### Elastic constant C33 of crystals of three elements: search for a target value

Among 12 crystals of three elements, one with an elastic constant C33 of 329.71 GPa (tolerance 10.00 GPa) is sought. Each candidate is calculated in turn at the LDA level in GPAW. Values of volume per atom for each candidate, from earlier calculations, are listed below.

| candidate | volume per atom (Å³) |
|---|---|
| CuBTe2 (I-42d) | 20.4 |
| Al3GaSb4 (P-4m2) | 28.2 |
| Y2InN3 (P-3m1) | 13.3 |
| LiGaSe2 (I-42d) | 22.3 |
| KLaO2 (R-3m) | 17.5 |
| LuBSe3 (R-3c) | 22.8 |
| HfGeO4 (I-4m2) | 12.0 |
| KNbO2 (P6_3/mmc) | 11.9 |
| TaMoC2 (P-6m2) | 10.5 |
| ZnCdSe2 (P-4m2) | 24.1 |
| ZrGeO4 (I-4m2) | 12.1 |
| SrAgAs (P6_3/mmc) | 23.2 |

Among crystals of three elements, a larger volume per atom has mostly been found together with a lower elastic constant C33 in earlier results. This trend is used to select candidates. First run: TaMoC2, with an elastic constant C33 of 833.22 GPa. The result exceeds the target. The next candidate has a larger volume per atom: ZnCdSe2 (24.1 Å³), which gives 85.71 GPa. The linear estimate is a volume per atom of about 19.7 Å³. Among the candidates not yet calculated, CuBTe2 is closest with 20.4 Å³. It gives 126.07 GPa. The result falls short of the target. The next candidate has a smaller volume per atom: Y2InN3 (13.3 Å³), which gives 328.80 GPa. With this result the target of 329.71 GPa is met. This is the crystal sought.